**The pressure needed for a given density of YGeSbS4 (I-4m2)**

Calculations with LDA in CP2K are used to find at which pressure the density of YGeSbS4 (I-4m2) equals 4.55 g/cm³, within 0.01 g/cm³. Calculations are available only at 0, 1, 2 and 3 GPa.

At 0 GPa, the first calculation gives 4.43 g/cm³. So far the value is too low. It is known that pressure raises the density, and this points to 2 GPa as the next setting. The calculation there gives 4.55 g/cm³. That is close enough to the target of 4.55 g/cm³, and the search stops here.